The task is to locate the biaxial strain in the (001) plane at which SiGeO4 (Cmmm) reaches a band gap of 4.74 eV, with a tolerance of 0.01 eV. Calculations were done with HSE06@PBE in GPAW 26.7.0. The crystal structures had been relaxed with PBE before these calculations. Runs are available only at -0.8, 0, +0.8 and +1.6 %.

The first run, at 0 %, gives 4.63 eV.

The result falls short of the target, and a single run cannot tell which way to move. At -0.8 %, the second run gives 4.74 eV. This lies within tolerance of the target of 4.74 eV, and the search ends after two runs.